### Screening films with (11-20) faces that contain arsenic for a target electron affinity

Among 9 films with (11-20) faces that contain arsenic, we look for one whose electron affinity lies within 0.02 eV of 4.14 eV. The calculations use VASP 6.6.1 at the r2SCAN level, one candidate at a time. These calculations start from structures that had already been relaxed with PBEsol. Values of band gap from earlier calculations are available for all candidates:

| candidate | crystal structure | film | band gap (eV) |
|---|---|---|---|
| InAs(11-20) | wurtzite | 12.9 Å | 1.08 |
| InBAsP(11-20) | P3m1 | 3.7 Å | 1.26 |
| Cd2AsCl(11-20) | P3m1 | 8.9 Å | 1.02 |
| Ga2AsN(11-20) | R3m | 7.2 Å | 0.76 |
| B2SbAs(11-20) | R3m | 3.5 Å | 1.29 |
| Al4AsP3(11-20) | R3m | 9.8 Å | 1.19 |
| GaInSbAs(11-20) | P3m1 | 6.4 Å | 0.55 |
| GaIn4As5(11-20) | R3m | 8.5 Å | 1.25 |
| In3As2P(11-20) | P3m1 | 8.5 Å | 1.35 |

The choice of candidate is guided by earlier results for films with (11-20) faces that contain arsenic: in these, the band gap and electron affinity mostly move in opposite directions, so a larger band gap points to a smaller electron affinity.

We begin with In3As2P(11-20), which gives 3.90 eV. As the value falls short of the target, a crystal with a smaller band gap is chosen next. This is InAs(11-20), at 1.08 eV, and the result is 4.13 eV. With this result inside the tolerance, the crystal sought has been found.